Suppose we need the band gap of Ga2InN3 (Cm) to be 0.561 eV, within 0.010 eV. Calculations with PBE in CP2K tell us which biaxial strain in the (100) plane achieves this. Calculations are available only at the following settings: -2, -1, 0, +1 and +2 %.

Starting at +2 %, the result is 0.441 eV.

The opening run was placed at the edge of the range of settings. Its result fell short of the target, which leaves only the settings on one side to explore. Moving to 0 % gives 0.666 eV.

Drawing a straight line through the two most recent results, the target lies at roughly +0.9 %. At the nearest setting, +1 %, the result is 0.561 eV.

With 0.561 eV at +1 %, the target of 0.561 eV is met, and the search ends after three runs.